The aim here is to find the biaxial strain in the (001) plane at which the volume per atom of TiRu3O8 (Immm) reaches 10.86 Å³ within 0.02 Å³, using PET-OMat-S calculations in UPET. Runs are available at -0.8, 0, +0.8 and +1.6 % and at no other settings, which means the setting in question can only be one of these.

At +1.6 %, the first value obtained is 10.99 Å³. It is known that stretching a crystal usually gives it more volume. With the current value too high, this pointed the search toward +0.8 %, and the run there gave 10.86 Å³. This lies within the tolerance, so the search ends here after two runs.